Finding the biaxial strain in the (10-10) plane that gives NiAs (NiAs type) the Fermi velocity I want

The aim is to locate the biaxial strain in the (10-10) plane for which the Fermi velocity of NiAs (NiAs type) comes to 5.495 ×10⁵ m/s within 0.008 ×10⁵ m/s, using WC in FLEUR. The crystal structures were relaxed beforehand with r2SCAN. Keep in mind that the available settings are limited to -1.5, 0, +1.5 and +3 %.

The search begins at 0 %, which gives 5.449 ×10⁵ m/s.
This falls short of the target, but one point alone does not tell the direction, so the next run is at −1.5 %. It gives 5.355 ×10⁵ m/s.
The direction was wrong, so the search turns around to +1.5 %, where the result is 5.491 ×10⁵ m/s.
That meets the target within the tolerance, so we can stop here.